## Finding the biaxial strain in the (11-20) plane that gives GeSnTe2 (R-3m) the mean nearest-neighbour distance we want

So, for GeSnTe2 (R-3m): which biaxial strain in the (11-20) plane brings its mean nearest-neighbour distance to 2.999 Å, to within 0.004 Å? We'll work it out with PBEsol, using CP2K 2026.2. The runs are limited to -2, -1, 0, +1 and +2 %, with nothing in between.

The first run, at +2 %, gives 3.071 Å.

The value so far is too high, and we know that stretching a crystal usually moves its atoms apart. That points us to +1 %, which gives 3.065 Å.

Right direction, not enough. Next we try 0 %, further along, and get 3.058 Å.

The last step helped but fell short. Going on to -1 %, we get 3.028 Å.

A linear estimate based on the last two runs says about -2.0 %. The nearest setting we have is -2 %, giving 2.997 Å.

This is close enough to 2.999 Å, within the tolerance, so the search is done after five runs.